For BN (zinc blende), the strain along [110] under uniaxial stress is varied until the transverse strain lies within 0.03 % of 0.28 %. The transverse strain at each setting is calculated with PBEsol in GPAW. Runs are available only at -2.4, -1.2, +1.2 and +2.4 %.

The search starts at -1.2 %, where the value is 0.13 %.

The current value is too low, and a crystal that is stretched in one direction usually shrinks across it. This points to -2.4 % as the next setting. It gives 0.27 %. The value falls inside the tolerance, and the search ends here.